## Crystals of space group Cm: search by longitudinal speed of sound

Among 12 crystals of space group Cm, one with a longitudinal speed of sound of 5.756 km/s (tolerance 0.200 km/s) is wanted. Candidates are calculated singly with SevenNet-l3i5 in SevenNet 0.13.0.

Previous calculations provide the mean nearest-neighbour distance of every candidate, as listed below.

| candidate | mean nearest-neighbour distance (Å) |
|---|---|
| Al3Ga3As2P4 | 2.39 |
| NaLiY2Te4 | 3.01 |
| Hg4TeSeS2 | 2.65 |
| ZrTi2NbSi8 | 2.52 |
| MgZnCd2Hg2O6 | 2.10 |
| NaLiY2S4 | 2.69 |
| ZnSnO3 | 1.99 |
| Sc4Al3GaIn2N10 | 2.17 |
| Mg2TiSiO6 | 1.79 |
| NaLiY2Se4 | 2.81 |
| TaWMoAsP2 | 2.49 |
| Sc2HfSiO7 | 1.84 |

For crystals of space group Cm, earlier results link a larger mean nearest-neighbour distance to a lower longitudinal speed of sound in most cases. This trend guides which candidate is tried next.

1. The search begins with NaLiY2Te4, whose longitudinal speed of sound is 2.942 km/s.
2. Below the target, so the search turns to a smaller mean nearest-neighbour distance. Al3Ga3As2P4, at 2.39 Å, yields 5.840 km/s.

The search therefore ends here, with this crystal as the one sought.